I sought the pressure at which the lattice parameter b of Si7Ge (Cmm2) comes to 9.3733 Å with a tolerance of 0.0070 Å, running Tersoff calculations in LAMMPS 22 Jul 2025 at several settings. The available data are limited to the settings 0, 1.5, 3 and 4.5 GPa.

The first run, at 0 GPa, gives 9.4733 Å. The value so far is too high. Since pressure usually shortens the lattice parameters, I move to 3 GPa, which gives 9.3708 Å.

That is close enough to 9.3733 Å, and the search is complete. If I interpolate between the runs, the value 9.3733 Å itself corresponds to about 2.93 GPa.